**VPbN2 (R-3m): setting volume per atom by pressure**

This search looks for the pressure at which the volume per atom of VPbN2 (R-3m) comes to 11.939 Å³, to within 0.050 Å³. PET-OMat-S calculations, run in UPET 0.3.1. The available settings are 0, 4, 8 and 12 GPa, and no others can be run.

First run at 8 GPa gives 12.251 Å³. As pressure lowers the volume per atom, a value that is too high calls for a step toward 12 GPa. That run gives 11.964 Å³. 11.964 Å³ at 12 GPa is within tolerance. Search closed after two runs.